The task for Hf4Zn3SnO12 (Im-3) is to find the strain along [110] under uniaxial stress that brings its minimum direct gap to 3.70 eV, within 0.01 eV, using PBEsol calculations in Quantum ESPRESSO 7.5. We can run at 0, +0.8, +1.6 and +2.4 %, with nothing in between.

Starting point +0.8 % yields 3.65 eV.

The value lies below the target. Since one run cannot tell which direction helps, a second is made at +1.6 %, with 3.61 eV.

From the last two runs, a linear estimate gives roughly -0.20 %. The closest setting that can be run is 0 %, and it yields 3.70 eV.

This meets the tolerance. Search finished.

Every run mentioned above appears in the table below, in run order.

| strain (%) | minimum direct gap (eV) |
|---|---|
| 0.8 | 3.65 |
| 1.6 | 3.61 |
| 0 | 3.70 |